Finding a crystal with a given defect formation energy among lanthanum vacancies

The aim is to find a crystal among 10 lanthanum vacancies whose defect formation energy is 6.30 eV, accurate to 0.30 eV. Candidates are run one at a time with PBE in VASP 6.6.1.

We already have the outward shifts of the neighbours of all the candidates from earlier work:

```json
[
  {"candidate": "LaSb", "crystal structure": "rock salt", "defect": "La vacancy, cell of 31 atoms", "mean outward shift of neighbours (Å)": 0.03},
  {"candidate": "LaAlSi", "crystal structure": "I4_1md", "defect": "La vacancy, cell of 29 atoms", "mean outward shift of neighbours (Å)": -0.11},
  {"candidate": "LaBeSbO", "crystal structure": "P4/nmm", "defect": "La vacancy, cell of 31 atoms", "mean outward shift of neighbours (Å)": 0.25},
  {"candidate": "La4Sb3", "crystal structure": "I-43d", "defect": "La vacancy, cell of 27 atoms", "mean outward shift of neighbours (Å)": -0.02},
  {"candidate": "La2BiO2", "crystal structure": "I4/mmm", "defect": "La vacancy, cell of 24 atoms", "mean outward shift of neighbours (Å)": 0.18},
  {"candidate": "La5YO9", "crystal structure": "P3m1", "defect": "La vacancy (site 5 of 5), cell of 44 atoms", "mean outward shift of neighbours (Å)": 0.35},
  {"candidate": "La3YO6", "crystal structure": "P3m1", "defect": "La vacancy (site 1 of 3), cell of 29 atoms", "mean outward shift of neighbours (Å)": 0.38},
  {"candidate": "LaCl3", "crystal structure": "P6_3/m", "defect": "La vacancy, cell of 23 atoms", "mean outward shift of neighbours (Å)": 0.11},
  {"candidate": "LaScAl2O6", "crystal structure": "Imm2", "defect": "La vacancy, cell of 39 atoms", "mean outward shift of neighbours (Å)": 0.05},
  {"candidate": "LaYAl2O6", "crystal structure": "R32", "defect": "La vacancy, cell of 39 atoms", "mean outward shift of neighbours (Å)": 0.07}
]
```

For lanthanum vacancies, previous results suggest that the defect formation energy is usually higher when the outward shift of the neighbours is larger. This steers the search.

Starting with the La vacancy in LaAlSi, the result is 4.12 eV. Too low, then, so we look for a larger outward shift of the neighbours and pick the La vacancy in La4Sb3 (-0.02 Å). The result is 1.72 eV. The result for the La vacancy in La4Sb3 has moved away from the target, against the rule of thumb, so the outward shift of the neighbours is clearly not all that counts. The search continues. Since the value is too low, a crystal with a larger outward shift of the neighbours comes next. That is the La vacancy in La2BiO2, at 0.18 Å, and it yields 6.53 eV. This is the crystal we were looking for, so the search ends here.